For NdNi3C (Pm-3m), we seek the pressure that yields a change in volume per atom of -2.420 % to within 0.100 %, by means of PBEsol calculations in VASP 6.6.1. Runs are available exclusively at 1.5, 3, 4.5 and 6 GPa, and no intermediate settings were examined.

The search begins at 1.5 GPa, where the value is -0.877 %. The starting setting lay at the end of the available range and produced a value that was too high. Only settings on one side are thus admissible, and 3 GPa, tested next, gives -1.697 %. A straight line through the last two runs reaches the target at approximately 4.3 GPa. The nearest available setting, 4.5 GPa, gives -2.479 %. This value meets the target within the tolerance, and no further calculations are required.